I wanted the shear strain between [010] and [001] at which La2Br3Cl3 (Pm) has a band gap of 3.926 eV, to within 0.005 eV. To find it, I ran rSCAN in VASP 6.6.1. The crystal structures were relaxed with PBEsol before these calculations. Runs are possible at 0, +1.8, +3.6 and +5.4 % and at no other settings.

First run: +5.4 %, result 3.837 eV. The next run uses +3.6 % and gives 3.886 eV. I chose it because the first run, made at the extreme setting, gave a result that was too low, so only settings on one side were left.

From a linear estimate over the last two runs, the target should be near +2.1 %. The nearest setting I can use is +1.8 %: 3.928 eV. That is within the tolerance, so the search ends here.